The target was a lattice parameter a of 5.8014 Å for Al4SbAs3 (P-43m), with a tolerance of 0.0010 Å, and the setting to find was the share of Al replaced by Ga. All runs used PBEsol in VASP. The set of settings open to calculation was 0, 25, 50, 75 and 100 %, and nothing else.

I started at 75 %, which gave 5.7841 Å. Too low, and one point was not enough to know the direction. A second run at 100 % gave 5.7794 Å. The last step had gone the wrong way, so the next run was at 50 %, on the other side. It gave 5.7915 Å. From a linear estimate based on the last two runs, the target lay at about 9 %. I used 0 %, the nearest setting available, and got 5.8043 Å. Between 0 % and 50 % the result crossed the target, so I picked 25 % in that range. The result was 5.7982 Å. The target of 5.8014 Å could not be reached with the available settings. It sat between the results for the adjacent settings 0 % and 25 %, neither of which was within the tolerance. 0 % was the closer one, at 5.8043 Å, and linear interpolation suggested about 12 %.